The aim is to find the pressure at which ScAlO3 (R3c) has a volume per atom of 9.754 Å³, to within 0.020 Å³. Calculations use PBE in VASP. Only the settings 0, 2.5, 5 and 7.5 GPa can be used.

The first run, at 0 GPa, gives 10.035 Å³. The last result is too high, and pressure lowers the volume per atom. The next setting is 5 GPa. It yields 9.761 Å³. The result meets the target of 9.754 Å³ within the tolerance. The search ends after two runs.